Pressure and the lattice parameter a of TiMoN2 (P6_3/mmc): locating a target value

We want the lattice parameter a of TiMoN2 (P6_3/mmc) to be 2.8340 Å, within 0.0030 Å. The question is which pressure gives this. Calculations with SevenNet-l3i5 in SevenNet answer it. The allowed settings are 0, 4, 8, 12 and 16 GPa. We cannot run a calculation at any other setting.

The first run is at 0 GPa. It gives 2.8904 Å. We have a value that is too high. It is known that pressure usually shortens the lattice parameters. This points to 8 GPa as the next setting. That run gives 2.8581 Å. The last step went the right way, but not far enough. So the next run is at 12 GPa, further on. It gives 2.8423 Å. We moved in the right direction but fell short. We go on to 16 GPa. The result is 2.8283 Å. Compare the neighbouring settings 12 GPa and 16 GPa. One result lies above 2.8340 Å and one below. Neither is within the tolerance, so no setting fits. The nearer result belongs to 16 GPa: 2.8283 Å. A straight line between them meets the target at about 14.4 GPa.